# Finding a crystal with a given elastic constant C44 among crystals of four elements

The task is to find, among 11 crystals of four elements, one with an elastic constant C44 of 84 GPa to within 5 GPa. I run r2SCAN in VASP for one candidate after another. From earlier calculations I already have the volume per atom for every candidate:

| candidate | volume per atom (Å³) |
|---|---|
| Al2GaInN4 (P-4m2) | 11.832 |
| AlGaInAs3 (P3m1) | 24.648 |
| Ba2InOsO6 (Fm-3m) | 14.050 |
| Al4CN2O (I-42m) | 10.773 |
| AlGaCu2O4 (P-3m1) | 10.430 |
| Al2GaInP4 (P-4m2) | 21.629 |
| LuBi2ClO4 (P4/mmm) | 16.478 |
| BaTaPO2 (P4/mmm) | 17.203 |
| Cd3HgSeS3 (P3m1) | 26.470 |
| GaIn2SbP2 (P3m1) | 26.718 |
| CsMg4As2P (P4/mmm) | 26.293 |

For crystals of four elements, earlier results link a larger volume per atom to a lower value of elastic constant C44 in most cases. I pick candidates with this in mind.

1. The first candidate is CsMg4As2P, with an elastic constant C44 of 13 GPa.
2. Since this falls short, the next candidate should have a smaller volume per atom. I choose BaTaPO2, at 17.203 Å³, and get 64 GPa.
3. Drawing a straight line through the last two points, I expect the target near a volume per atom of 13.638 Å³. I take Ba2InOsO6, at 14.050 Å³ the nearest one left, and get 81 GPa.

With this crystal the search is complete after three runs.